# Finding the share of Be replaced by Cd at which BeSe (zinc blende) reaches a given mean nearest-neighbour distance

Using PBEsol in VASP, we search for the share of Be replaced by Cd at which the mean nearest-neighbour distance of BeSe (zinc blende) lies within 0.020 Å of 2.293 Å. We are restricted to the settings 0, 25, 50, 75 and 100 %, and no other runs can be performed.

We begin at 100 % and obtain 2.637 Å. With the first setting taken from one end of the range, the value it gives is too high, and so the search can only continue in one direction. Moving on to 75 %, we obtain 2.401 Å. Since the last step helped but fell short, we go on to 50 %, which gives 2.356 Å. A straight line through the last two runs reaches the target at about 15 %. The nearest available setting is 25 %, and it gives 2.305 Å. The result lies within the tolerance, and the search for 2.293 Å is complete after four runs.